Selection of crystals with the cubic Laves structure that contain cobalt by elastic constant C44

Question: which of 8 crystals with the cubic Laves structure that contain cobalt has an elastic constant C44 of 18.7 GPa, within 3.0 GPa? Method: PET-OMat-S in UPET 0.3.1, one candidate per run.

Earlier calculations provide these values of the mean nearest-neighbour distance:

```
candidate  mean nearest-neighbour distance (Å)
NbCo2                                     2.51
TaCo2                                     2.51
Co2W                                      2.47
Co2Mo                                     2.47
SrCo2                                     2.79
MnCo2                                     2.49
HfCo2                                     2.57
ScCo2                                     2.58
```

Within crystals with the cubic Laves structure that contain cobalt, the elastic constant C44 is mostly lower where the mean nearest-neighbour distance is larger. Earlier results show this trend. It guides which candidate comes next.

The first candidate is Co2Mo. Its elastic constant C44 comes out at 126.2 GPa. The result is above the target. The next candidate should have a larger mean nearest-neighbour distance. SrCo2, at 2.79 Å, gives 17.8 GPa. The crystal meets the target. No further candidates are needed.